## Searching crystals that contain silver for a target band gap

Among 8 crystals that contain silver, one with a band gap of 3.116 eV (tolerance 0.100 eV) is sought. Each candidate is calculated in turn with HSE06 in VASP 6.6.1. All structures had been relaxed with PBEsol first.

Candidates with their known mean atomic mass:

```
candidate,structure,mean atomic mass (u)
Rb2ScAgCl6,P4/mmm,54
NaAlAgBS4,I-4,37
Cs2AgBiCl6,P4/mmm,80
GaAg2BSe4,I-4,77
LiGa2AgTe4,I-4,96
AlGaAg2Te2Se2,C2,91
Ba3AgN,P6_3/mmc,107
InAgSe2,P-4m2,95
```

In earlier results for crystals that contain silver, mean atomic masses and band gaps mostly move in opposite directions, a higher mean atomic mass going with a smaller band gap. This guides the choice.

The first run, for Cs2AgBiCl6, gives 1.346 eV. Below the target, so a lower mean atomic mass is needed: NaAlAgBS4, at 37 u, gives 3.503 eV. Too high, hence Rb2ScAgCl6, with mean atomic mass 54 u, which is higher. It gives 3.166 eV. The result meets 3.116 eV within the tolerance, and this crystal is the one looked for.